Which of 8 crystals that contain titanium has a formation energy of −1.59 eV/atom, within 0.10 eV/atom? The formation energy is calculated for one candidate at a time with SevenNet-0 in SevenNet. The candidates and their mean nearest-neighbour distances from earlier calculations are listed in the table.

| candidate | structure | mean nearest-neighbour distance (Å) |
|---|---|---|
| Hf3TiO8 | I-42m | 1.99 |
| TiAu4 | I4/m | 2.86 |
| TiMoN | I4_1md | 2.08 |
| TiPdRu2Si2 | P-6m2 | 2.50 |
| YTiAl2O6 | P-3m1 | 1.93 |
| ZrTiSi2 | Pmn2_1 | 2.54 |
| ZrTi3N4 | P-6m2 | 2.16 |
| TiAlCu | half-Heusler | 2.52 |

For crystals that contain titanium, earlier results link mean nearest-neighbour distance and formation energy. A larger mean nearest-neighbour distance usually comes with a higher formation energy. The next candidate is chosen on this basis. The first candidate is ZrTiSi2. Its formation energy comes out at −0.86 eV/atom. The result is above the target, so a crystal with a smaller mean nearest-neighbour distance comes next. This is TiAlCu, with 2.52 Å. Its result is −0.19 eV/atom. This is a step away from the target, contrary to the rule of thumb. The mean nearest-neighbour distance of TiAlCu did not predict it well. The search continues. A value above the target calls for a crystal with a smaller mean nearest-neighbour distance. The choice falls on ZrTi3N4 (2.16 Å), which yields −1.66 eV/atom. Its value meets the target of −1.59 eV/atom. This is the crystal that was looked for.